The aim was to find which of 13 films that contain silver had an electron affinity of 2.993 eV, within 0.050 eV. The electron affinity was calculated for one candidate at a time with PBE in CP2K 2026.2. The crystal structures had been relaxed with PBEsol before these calculations. For each candidate, the band gap from earlier calculations is given here.

```
candidate        crystal structure    film  band gap (eV)
Na3Ag2Cl5(010)                Immm   5.5 Å            2.3
AgBiTeO(100)                P4/nmm   8.1 Å            0.3
Ag2GeS3(010)                Cmc2_1   3.5 Å            1.5
ScAgS2(11-20)                  R3m   7.4 Å            1.7
BaTiAg2Se4(010)               I222   3.7 Å            1.5
AgSbTe2(11-20)                R-3m   4.3 Å            0.7
Ag2S(100)                     Cmcm   7.0 Å            0.8
Ag3PS4(100)                 Pmn2_1   3.8 Å            1.8
LiCo2AgO4(010)                C2/m   5.7 Å            0.2
GaAgTe2(110)                 I-42d   6.7 Å            0.8
AgP2(001)                   P2_1/c  14.2 Å            0.3
CuAgS(010)                    Pnma   7.9 Å            1.4
KY2AgO4(010)                  C2/m   3.4 Å            2.1
```

In earlier results for films that contain silver, those with a larger band gap mostly had a smaller electron affinity, and this trend guided the search.

The search started from CuAgS(010), which gave 4.025 eV. The result was above the target, and the next candidate was chosen with a larger band gap. This was Na3Ag2Cl5(010) (2.3 eV), which gave 2.984 eV. This was the crystal that had been looked for, and the search ended after two runs.